### Biaxial strain in the (001) plane as a handle on the minimum direct gap of ZnO (rock salt)

Task: find the biaxial strain in the (001) plane at which the minimum direct gap of ZnO (rock salt) reaches 3.024 eV, within 0.020 eV. Each trial is an HSE06@PBE calculation in GPAW. The crystal structures were relaxed beforehand with PBE, a different method from the one used for these values. The settings that can be run are 0, +1.5, +3 and +4.5 %, and nothing in between.

A first calculation at 0 % yields 3.399 eV. Since the starting setting was an extreme one and its result came out too high, the search can only move in one direction. Trying +3 % gives 3.124 eV. Next, a linear estimate from the last two runs gives about +4.1 %, so the run is made at +4.5 %. It gives 3.018 eV. That is close enough to 3.024 eV to lie within the tolerance, so the search stops after three runs.

The table below lists every run described above, in the order in which they were made.

| strain (%) | minimum direct gap (eV) |
|---|---|
| 0 | 3.399 |
| 3 | 3.124 |
| 4.5 | 3.018 |